The aim was to find the thickness of a film with (11-20) faces at which the density of states near the Fermi level of TaNbCN (P3m1) reached 0.672 states/eV per atom, within 0.006 states/eV per atom. This was answered with rev-vdW-DF2 calculations in CP2K 2026.2. Relaxation of the structures had been done with r2SCAN, ahead of the calculations listed here. The set of settings was fixed in advance at 4.5, 6, 7.4 and 8.9 Å, so runs could be made at these values only.

The run at 7.4 Å came first and gave 0.630 states/eV per atom.

Too low so far. One run alone could not show the direction, and a second was made at 8.9 Å, with 0.546 states/eV per atom.

The direction was wrong. The next run was placed on the other side, at 6 Å, and gave 0.634 states/eV per atom.

Still short of the target after a step in the right direction, the search continued to 4.5 Å. It gave 0.675 states/eV per atom.

This was close enough to 0.672 states/eV per atom, and the search was closed after four runs.